This entry looks for the shear strain between [110] and [001] at which InN (zinc blende) has a mean nearest-neighbour distance of 2.1872 Å, within 0.0008 Å. The runs use rVV10 in VASP 6.6.1. Runs are available only at 0, +2.25, +4.5 and +6.75 %.

At +6.75 %, the first result is 2.1824 Å. The search began at the end of the range. That first value was too low. So the remaining settings all lie on one side. Next comes +4.5 %, which gives 2.1875 Å. The search ends here, after two runs. The result is within the tolerance.